**Adjustment of the pressure to reach a chosen lattice parameter c for Sc2Hf2InN5 (R-3m)**

This workflow searches for the pressure that brings the lattice parameter c of Sc2Hf2InN5 (R-3m) to 40.69 Å (tolerance 0.20 Å). Each run is a CHGNet 0.3.0 calculation in the chgnet package. No intermediate settings are available, as runs are limited to 0, 3, 6 and 12 GPa.

A first calculation at 0 GPa returns 44.43 Å.

At this point the result is too high. It is known that pressure usually shortens the lattice parameters, so the search moves to 6 GPa, obtaining 42.02 Å.

A straight line through the last two runs reaches the target at about 9.3 GPa. The nearest available setting is 12 GPa, which gives 40.71 Å.

With this value inside the tolerance, the workflow finishes.